**Finding the thickness of a film with (10-10) faces that gives MgTe (wurtzite) a chosen minimum direct gap**

For MgTe (wurtzite), we need the thickness of a film with (10-10) faces at which its minimum direct gap comes to 3.61 eV within 0.02 eV. We find it with HSE06@PBE runs in GPAW. Structural relaxation was done separately, with PBE. Runs can only be done at 4, 8, 12 and 16 Å.

Starting at 8 Å, the calculation yields 3.24 eV. The value is below the target. With only one point, the direction is unclear, so we try 4 Å and get 3.60 eV. That is close enough to the target of 3.61 eV, and the search stops here.